### Finding the strain along [010] under uniaxial stress that gives Li3VO4 (Pmn2_1) a chosen transverse strain

At which strain along [010] under uniaxial stress does the transverse strain of Li3VO4 (Pmn2_1) come to 0.209 %, within 0.050 %? This is answered with PBE in Quantum ESPRESSO 7.5. Runs are available only at -1.6, -0.8, +0.8 and +1.6 %.

The search starts at -1.6 %. This gives 0.474 %. The next run uses +0.8 % and gives -0.230 %. This choice follows from the last result, which was too high, and from the fact that a crystal that is stretched in one direction usually shrinks across it. A straight line through the last two runs reaches the target at about -0.70 %. The nearest setting available is -0.8 %. It gives 0.232 %. This lies close enough to the target of 0.209 %. The search stops after three runs.

The following table gives every run in this section, in the order in which it was carried out.

| strain (%) | transverse strain (%) |
|---|---|
| -1.6 | 0.474 |
| 0.8 | -0.230 |
| -0.8 | 0.232 |